Among 8 crystals of space group Pm, you look for an effective hole mass of 2.419 mₑ, with a tolerance of 0.030 mₑ. The calculations run one by one in the unnamed code with r2SCAN+D3(BJ). Earlier calculations give the band gap for every candidate. We collect these values in the following table.

```
candidate    band gap (eV)
Bi3SbSe4S2           0.510
Ta3VO10              1.804
ZrTiSe2S4            0.610
Bi2Sb2Te5Se          0.403
SiC3N4               1.776
Mg2ZnCdSe4           2.203
Mo4Se7S              0.936
As3PS6               0.768
```

We pick candidates with a simple rule that holds for crystals of space group Pm: a larger band gap usually comes with a larger effective hole mass.

The search begins with Bi3SbSe4S2. The calculation yields an effective hole mass of 0.274 mₑ. Since the value falls short of the target, Ta3VO10 comes next, with a larger band gap of 1.804 eV. It gives 2.436 mₑ. The value is close enough to 2.419 mₑ, so this crystal is the answer.